This brief looks among 10 point defects in crystals that contain tin for one with a defect formation energy of 3.2 eV, with a tolerance of 0.1 eV. Runs use PET-MAD-S 1.6 in UPET, one candidate at a time. The table below lists the maximum shift of a host atom of every candidate, taken from earlier calculations.

| candidate | crystal structure | defect | max. shift of a host atom (Å) |
|---|---|---|---|
| Si2Sn | P3m1 | Si interstitial, cell of 25 atoms | 1.910 |
| MgCu4Sn | F-43m | Mg-on-Sn antisite, cell of 24 atoms | 0.051 |
| Si7Sn | Pm | Sn vacancy, −1% biaxial strain in the (001) plane, cell of 31 atoms | 0.641 |
| WSn3S8 | R-3m | H interstitial, cell of 25 atoms | 0.260 |
| GaPt6Sn | P4/mmm | Pt vacancy (next to 8 Pt and 4 Sn), cell of 31 atoms | 0.090 |
| LiMg14Sn | Amm2 | Mg vacancy (site 6 of 7), cell of 31 atoms | 0.077 |
| Si3GeSn2C4 | P3m1 | C vacancy (next to 3 Si and 1 Sn), cell of 39 atoms | 0.403 |
| SnSe | rock salt | Sn vacancy, cell of 31 atoms | 0.069 |
| Ge3Sn | P3m1 | H interstitial, cell of 33 atoms | 0.154 |
| AuSnAs | C2 | Sn-on-As antisite, cell of 36 atoms | 0.151 |

I rely on a trend from earlier results for point defects in crystals that contain tin: those whose maximum shift of a host atom is larger mostly have a defect formation energy that is higher. The search begins with the H interstitial in Ge3Sn, with a defect formation energy of 1.3 eV. Since the value falls short, I move to a larger maximum shift of a host atom and choose the Sn vacancy in Si7Sn (0.641 Å). The result is 2.6 eV. Too low. I pick the Si interstitial in Si2Sn, with a larger maximum shift of a host atom of 1.910 Å, and get 3.1 eV. This crystal fits the requirement. Search complete.